The task: find the pressure at which ZrTiSi2 (Pmmm) has a density of 5.412 g/cm³, to within 0.010 g/cm³. Each run is a PBEsol calculation in GPAW. Keep in mind that runs can be done at 0, 2, 4, 6 and 8 GPa and nowhere in between.

The search begins at 0 GPa, which gives 5.125 g/cm³. So far the result is too low. We know that pressure raises the density, so we move to 4 GPa and get 5.275 g/cm³.

A straight line through the last two runs reaches the target at about 7.7 GPa. The nearest available setting is 8 GPa, which gives 5.415 g/cm³. That is close enough to the target of 5.412 g/cm³, and we are done after three runs.